# Locating a wanted transverse speed of sound among crystals of space group Pm

Among 17 crystals of space group Pm, the aim is to find a crystal with a transverse speed of sound of 4.16 km/s, within 0.10 km/s. The calculations use PET-MAD-S 1.6 in UPET and treat one candidate at a time. For each candidate, the volume per atom is already known from earlier calculations and is given below.

```
candidate    volume per atom (Å³)
YScAl4N6                     10.5
Zn8Te3Se2S3                  23.6
Si4GeSnC2                    16.2
Si8Ge6SnPb5                  26.7
V2W2Si5Ge3                   13.6
Ga4SbAs2P                    23.5
Al7GaP8                      20.6
Si5SnC6                      11.2
Zr3TaSi2Ge2                  17.5
Ca12As3PN4                   21.2
Cs4Hg2TeS3                   40.2
Cd6TeSe3S2                   28.6
Ga3In3Sb5P                   30.3
Zr3NbSi2Ge2                  17.6
Al5GaSb4As2                  27.1
MgZnCd2TeS3                  25.4
Ag6AsPSe8                    24.7
```

Since earlier results for crystals of space group Pm show that those with a larger volume per atom mostly have a lower transverse speed of sound, the volume per atom of each candidate offered a guide to where its transverse speed of sound would lie.

For the first candidate, Ga4SbAs2P, the calculated transverse speed of sound is 2.79 km/s.

The result lies below the target. The next candidate therefore has a smaller volume per atom: Si4GeSnC2, at 16.2 Å³, which gives 3.99 km/s.

The last two results, joined by a straight line, point to a volume per atom of about 15.2 Å³. Running V2W2Si5Ge3 (13.6 Å³), the nearest remaining, gives 4.17 km/s.

The search ends here, as this crystal is the one that was looked for.